For Ge3N4 (P6_3/m), which biaxial strain in the (0001) plane gives an electronic permittivity of 5.30 within 0.01? Calculations with PBEsol in the unnamed code answer this. Runs are possible at -1.5, -0.75, 0, +0.75 and +1.5 % only.

First run, at 0 %: 5.19. The result falls short. A second setting is needed to see the slope. At +1.5 % we get 5.30. This falls within the tolerance, and the search is done.